### Crystals that contain rubidium: selection by Young's modulus

The aim is to find which of 12 crystals that contain rubidium has a Young's modulus of 15 GPa, within 3 GPa. The Young's modulus is calculated with SevenNet-0+D3(BJ) in SevenNet 0.13.0, one candidate at a time. The table below lists the mean nearest-neighbour distance of each candidate, taken from earlier calculations.

```
candidate,structure,mean nearest-neighbour distance (Å)
RbKBi2F8,P2/m,2.3914
RbK3Ni2O4,Amm2,2.1296
RbKSn2O3,R-3m,2.3337
RbBF4,Cmcm,1.6521
CsRb3H4,Pm-3m,3.0441
Rb2NiO2,I4/mmm,2.1743
RbK3Na4Te4,P-43m,3.3384
Rb2BaMgP2O8,P-3m1,1.8600
RbKS,P4/nmm,3.1664
Cs3RbH4,Pm-3m,3.1153
CsRbS,P4/nmm,3.2728
RbK2Nb3O9,P3m1,2.0948
```

Earlier results for crystals that contain rubidium indicate that the mean nearest-neighbour distance and the Young's modulus mostly move in opposite directions. Candidates with a larger mean nearest-neighbour distance are therefore expected to have a lower Young's modulus. The search begins with Cs3RbH4, and the calculation gives 21 GPa. The result lies above the target, so the search turns to CsRbS, whose mean nearest-neighbour distance of 3.2728 Å is larger. Its calculated value is 15 GPa. That result is within the tolerance, so this is the crystal that was sought.